The electron affinity of InS (single layer) is to be brought to 4.656 eV, within 0.010 eV, by adjusting the biaxial strain in its plane. All runs use revTPSS in VASP 6.6.1. Calculations are available only at the following settings: 0, +0.8, +1.6 and +2.4 %.

The first run, at 0 %, gives 4.402 eV. An extreme setting was used for the first run, and the resulting value fell short of the target. The remaining settings all lie on one side of it. Of these, +0.8 % came next and gave 4.481 eV. From the last two runs, a linear estimate puts the target at approximately +2.57 %. The nearest setting that can be used is +2.4 %, which gives 4.649 eV. With this result inside the tolerance, the search stops.

Table of all runs, listed in the order of execution:

| strain (%) | electron affinity (eV) |
|---|---|
| 0 | 4.402 |
| 0.8 | 4.481 |
| 2.4 | 4.649 |